**Zn6Te2Se3S (P3m1): reaching a target lattice parameter a by varying the pressure**

The lattice parameter a of Zn6Te2Se3S (P3m1) depends on the pressure. We look for the pressure that gives 4.030 Å, within 0.005 Å. For this we run PBE calculations in VASP 6.6.1. The runs are limited to 0, 1.5, 3 and 4.5 GPa.

We begin with 0 GPa. This gives 4.132 Å. The last result was too high. The next step follows from the fact that pressure usually shortens the lattice parameters. We therefore try 1.5 GPa. The run gives 4.094 Å.

By a straight line through the last two points, the target lies at about 4.0 GPa. We run at 4.5 GPa, the nearest setting. This gives 4.031 Å. The value lies within the tolerance. We stop after three runs.

The table below lists all runs described above, in the order in which they were made.

| pressure (GPa) | a (Å) |
|---|---|
| 0 | 4.132 |
| 1.5 | 4.094 |
| 4.5 | 4.031 |